## Adjusting strain along [110] under uniaxial stress to reach a chosen minimum direct gap in Cd5Te4Se (I-4)

For Cd5Te4Se (I-4), I searched for the strain along [110] under uniaxial stress that brings the minimum direct gap to 0.56 eV ± 0.01 eV. All runs used LDA in SIESTA 5.4.2. My runs are restricted to a fixed set of settings, namely 0, +1.5, +3 and +4.5 %.

At 0 %, the first result was 0.63 eV. Because the first result was too high at the extreme setting, only one side of the range is left to search. I took +1.5 % next and obtained 0.60 eV. A straight line through the last two runs reaches the target at about +3.5 %. The nearest available setting is +3 %, which gave 0.56 eV. The result lies within the tolerance of the target, so no further runs are needed.